Pressure required for a target density of states near the Fermi level in Lu2TlAg (Heusler)

This section determines the pressure for which Lu2TlAg (Heusler) has a density of states near the Fermi level of 0.775 states/eV per atom, with a tolerance of 0.005 states/eV per atom. The calculations were done with VASP at the optB88-vdW level. Settings other than 0, 1.5, 3, 4.5 and 6 GPa cannot be run.

At 0 GPa, the calculated value is 0.699 states/eV per atom. Because the first run was made at an end setting and gave a value below the target, the search can continue on one side only. The next run uses 3 GPa and gives 0.737 states/eV per atom. A straight line through the last two runs reaches the target at about 6.0 GPa. The nearest available setting is 6 GPa, which gives 0.784 states/eV per atom. With the target between the values at 3 GPa and 6 GPa, the next setting is 4.5 GPa. The result is 0.760 states/eV per atom. The search ends without a match. Between the adjacent settings 4.5 GPa and 6 GPa the result crosses the target of 0.775 states/eV per atom, yet both results lie outside the tolerance. Best result: 0.784 states/eV per atom, at 6 GPa. Estimated setting for 0.775 states/eV per atom by linear interpolation: about 5.4 GPa.